A wanted formation energy for AlB4Sb5 (Imm2) by adjusting the share of Sb replaced by As

At which share of Sb replaced by As does the formation energy of AlB4Sb5 (Imm2) reach 0.05 eV/atom, within 0.01 eV/atom? Runs with PET-OMAD-S in UPET 0.3.1 answer this. Runs are restricted to 0, 40, 60, 80 and 100 %, and the search is confined to these settings.

Starting at 40 %, the result is 0.23 eV/atom. That is too high, and one run does not show which way to go, so a second run follows at 0 %. It gives 0.35 eV/atom. The step took the result further from the target, so the search turns to 60 %. It gives 0.19 eV/atom. Right direction, too small a step. The next run, at 100 %, gives 0.01 eV/atom. The results at 60 % and 100 % bracket the target. A run at 80 % gives 0.08 eV/atom. No setting reaches the target. The neighbouring settings 80 % and 100 % bracket 0.05 eV/atom, but neither result is within the tolerance. The closer one is 80 %, at 0.08 eV/atom, and a straight line between the two results would reach the target at about 89 %.